## A target mean nearest-neighbour distance among crystals of space group P4/mmm

The goal is to find, among 9 crystals of space group P4/mmm, a crystal with a mean nearest-neighbour distance of 2.4777 Å. A deviation of 0.0400 Å is accepted. The mean nearest-neighbour distance of each candidate is computed separately with PBE in SIESTA. The following table gives the mean atomic mass of all candidates. These values were available before the search.

\begin{tabular}{lr}
\hline
candidate & mean atomic mass (u) \\
\hline
Sr2ZrHfO6 & 54.09 \\
FeNiPt2 & 126.17 \\
La2Y2Bi3Sb & 150.54 \\
BaSrBi5Sb & 173.95 \\
Ti2MnFe & 51.63 \\
RbCu4S3 & 54.48 \\
SrCoSO2 & 42.12 \\
W3MoO12 & 52.47 \\
Ca2TiTaO6 & 40.50 \\
\hline
\end{tabular}

Among crystals of space group P4/mmm, a higher mean atomic mass mostly goes with a larger mean nearest-neighbour distance. The search uses this rule to choose the next candidate. The search begins with La2Y2Bi3Sb, which gives a mean nearest-neighbour distance of 3.2313 Å. The target is lower than this result. A candidate with a lower mean atomic mass is therefore chosen. RbCu4S3, at 54.48 u, gives 2.4876 Å. This matches the target of 2.4777 Å within the tolerance. It is the crystal that was sought.